Which of 8 crystals of space group P3m1 has a Young's modulus of 90 GPa, within 10 GPa? We calculate the Young's modulus one candidate at a time with PBEsol in the unnamed code. For each candidate, the volume per atom has already been calculated, and these values are collected in the following table.

```
candidate    volume per atom (Å³)
AlGaSbP                     24.23
Al2RhIr                     14.33
Sr3ZrTiRuO9                 12.52
Ta3VN2                      12.53
TaWMoAs3                    16.23
Ta3NbC2                     13.66
MgGeAsN                     17.89
NbMo2CN2                    10.27
```

Earlier results for crystals of space group P3m1 show that those with a larger volume per atom mostly have a lower Young's modulus, and this guided the choice of candidates.

The first calculation, for NbMo2CN2, yields 539 GPa. The result is above the target, so AlGaSbP, with a larger volume per atom of 24.23 Å³, is calculated next and gives 93 GPa. Since this result lies within the tolerance, the crystal is the one sought, and no further candidates were needed.